The target is a mean nearest-neighbour distance of 2.645 Å for Ga4InSb4As (R3m), within 0.001 Å. We calculate with PBE in VASP 6.6.1 to locate the biaxial strain in the (11-20) plane that gives it. Runs are available at -0.5, 0, +0.5 and +1 % and at no other setting.

The first run, at 0 %, gives 2.654 Å.

With the value too high, the study turns to the side that the physics favours, because stretching a crystal usually moves its atoms apart. It runs -0.5 % and obtains 2.645 Å.

The value is close enough to the target, so the search concludes after two runs.